We sought the biaxial strain in the (0001) plane at which the density of Sc2GaInSe6 (R3) reaches 5.299 g/cm³ within 0.010 g/cm³, using PBEsol calculations in VASP. Calculations are available only at the following settings: -2, -1, 0, +1 and +2 %.

An initial calculation at 0 % yields 5.267 g/cm³.

It is known that stretching a crystal usually lowers its density. As the value so far was too low, the search moved to −2 %, where the result was 5.372 g/cm³.

Drawing a straight line through the two most recent runs gives an estimate of about −0.6 %. The nearest setting available is −1 %, which yields 5.319 g/cm³.

The search ends without a setting that meets the tolerance. The target of 5.299 g/cm³ falls between the results obtained at −1 % and 0 %, which are adjacent among the available settings. The nearest value, 5.319 g/cm³, belongs to −1 %. A straight line between the two results would reach the target at about −0.6 %.